The question is which biaxial strain in the (001) plane brings the density of SrPd2As2 (I4/mmm) to 7.355 g/cm³, with a tolerance of 0.010 g/cm³. It is answered with r2SCAN calculations in VASP. No runs can be made at settings other than 0, +1, +2 and +3 %.

Starting at 0 %, the result is 7.502 g/cm³. The next run uses +1 % and gives 7.429 g/cm³. It was chosen because the value so far is too high and stretching a crystal usually lowers its density. The last two runs define a straight line that meets the target at about +2.0 %. Running at the nearest available setting, +2 %, gives 7.355 g/cm³. This is within the tolerance, and the search ends here.